Among 11 crystals of space group P4/mmm, I looked for one with a transverse speed of sound of 1.604 km/s, within 0.050 km/s, calculating one at a time with PET-OMat-S in UPET.

Earlier calculations already give the volume per atom of every candidate, listed below.

```
candidate	volume per atom (Å³)
TaNbW2	17.10
Fe3Pd2Pt	13.86
La2AlFeO6	11.32
Nb5WMo4	16.97
CoPdSi2	12.46
TaRu3Si2	13.70
LaPbBi2	31.46
MgTiPt2	15.85
Al2CuPt	14.08
La2CuAg	26.22
NiRuSi4	14.29
```

For crystals of space group P4/mmm, previous results suggest that the volume per atom and the transverse speed of sound mostly move in opposite directions. Candidates with a larger volume per atom should therefore have a lower transverse speed of sound, and I chose on that basis.

The first candidate was MgTiPt2, and its transverse speed of sound came out as 2.023 km/s. To bring the value down, I chose TaNbW2, with a larger volume per atom of 17.10 Å³, and it gave 1.975 km/s. Drawing a straight line through the last two points suggests a volume per atom of roughly 26.76 Å³. The closest remaining candidate is La2CuAg, at 26.22 Å³, which gave 1.618 km/s. That matches the target of 1.604 km/s, so the search among the crystals ended here after three runs.